Problem: at which pressure does the lattice parameter a of Al2Co4Si3Ge (Cm) reach 11.4623 Å, within 0.0100 Å? We answer this with calculations using r2SCAN in VASP 6.6.1. Only the settings 0, 5, 10 and 15 GPa are available for the calculations.

At 10 GPa, the calculation gives 11.3043 Å. We have a value that is too low. It is known that pressure usually shortens the lattice parameters. That points the search toward 5 GPa. With 5 GPa we obtain 11.3795 Å. From the last two points, a straight line predicts the target at roughly −0.5 GPa. We choose 0 GPa, which is closest. The result is 11.4635 Å. That is close enough to 11.4623 Å. No further run is needed.